Matching a wanted Drude plasma energy within a set of crystals that contain boron

Which of 10 crystals that contain boron has a Drude plasma energy of 5.233 eV, within 0.100 eV? We calculate the Drude plasma energy for one candidate at a time, with PBE in Quantum ESPRESSO. Earlier calculations give the Fermi velocity of each candidate. The table below lists them.

| candidate | mean Fermi velocity (×10⁵ m/s) |
|---|---|
| MgB2 (P6/mmm) | 8.30 |
| FeB (Cmcm) | 2.97 |
| ZrB (rock salt) | 6.38 |
| ScB2 (P6/mmm) | 5.96 |
| YB2 (P6/mmm) | 6.04 |
| VB2 (P6/mmm) | 4.84 |
| CrB2 (P6/mmm) | 2.99 |
| NbB2 (P6/mmm) | 8.12 |
| TaB2 (P6/mmm) | 8.46 |
| MoB (Cmcm) | 5.70 |

Earlier results for crystals that contain boron show a pattern. Those with a higher Fermi velocity mostly have a higher Drude plasma energy. We use this to choose the next candidate.

Our first choice is NbB2. The calculated Drude plasma energy is 8.428 eV.

This is too high. So we pick a crystal with a lower Fermi velocity: CrB2, with 2.99 ×10⁵ m/s. It gives 5.631 eV.

This lies above the target. So we move to a lower Fermi velocity. FeB has 2.97 ×10⁵ m/s and gives 5.205 eV.

This crystal meets the target of 5.233 eV. The search ends after three runs.